We look for a crystal with an elastic constant C13 of 55 GPa, give or take 4 GPa, among 8 crystals of space group I-4m2. The calculations use SevenNet-0 in SevenNet 0.13.0 and are done for one candidate at a time.

We start from known values. The formation energy of each candidate has been calculated before, and the table shows the results.

| candidate | formation energy (eV/atom) |
|---|---|
| ZrPtRuSi2 | -0.88 |
| HfMoCN | -0.78 |
| HfSiGeSnO8 | -2.37 |
| HfTiCN | -1.40 |
| Cd3Se2S | -0.63 |
| AlIn6As7 | -0.26 |
| LuMnCoSi2 | -0.73 |
| AlGa2P3 | -0.50 |

Since earlier results for crystals of space group I-4m2 show the elastic constant C13 mostly falling as the formation energy rises, we choose candidates with this in mind. The first candidate is Cd3Se2S, and its elastic constant C13 comes out as 42 GPa. Since the value is too low, we look for a lower formation energy. HfMoCN, at -0.78 eV/atom, gives 129 GPa. The linear estimate from the last two results is a formation energy of about -0.65 eV/atom. We take LuMnCoSi2, whose formation energy of -0.73 eV/atom is nearest, and obtain 121 GPa. After three runs, the search ends without finding the crystal. The rule we followed and the values already computed point to a formation energy somewhere between -0.73 eV/atom and -0.63 eV/atom. None of the remaining candidates lies in that window. Of all the results, that of Cd3Se2S came closest, at 42 GPa.